Finding the share of W replaced by Ta at which W2Mo (Fmmm) reaches a set density

Which share of W replaced by Ta brings the density of W2Mo (Fmmm) to 15.361 g/cm³, within 0.070 g/cm³? Calculations with EAM, done in LAMMPS 22 Jul 2025, settle this. Runs are possible only at 0, 25, 50, 75 and 100 %.

Start at 50 %. The run gives 15.553 g/cm³. The result lies above the target. A second run at 75 % is needed to find the direction. It gives 15.202 g/cm³. Settings 50 % and 75 % are neighbours. Their results bracket 15.361 g/cm³, but neither lies within the tolerance. No setting in between is available. Best result: 75 %, with 15.202 g/cm³. Estimate from a straight line: about 64 %.